The task is to find, among 10 crystals of two elements, one with an effective hole mass of 3.718 mₑ within 0.070 mₑ. Candidates are calculated one by one with LDA in SIESTA. Earlier calculations give the minimum direct gap of each candidate:

| candidate | structure | minimum direct gap (eV) |
|---|---|---|
| ZnTe | R3m | 1.3 |
| RbH | rock salt | 2.4 |
| Li3As | P6/mmm | 1.2 |
| MgS | Cmcm | 2.8 |
| Ca3P2 | P-3m1 | 1.2 |
| V2O5 | C2/c | 1.4 |
| Li2As3 | C2/m | 0.5 |
| Si3As4 | P-43m | 0.6 |
| TiO2 | C2/m | 3.0 |
| CdTe | zinc blende | 0.7 |

The search is guided by a trend seen in earlier results for crystals of two elements: where the minimum direct gap is larger, the effective hole mass is mostly larger as well.

The calculation for CdTe comes first and yields 0.137 mₑ. Too low, so the search moves to a larger minimum direct gap. The choice is TiO2, with 3.0 eV, which gives 3.711 mₑ. The result lies within the tolerance, so this crystal is the one sought. The search took two runs.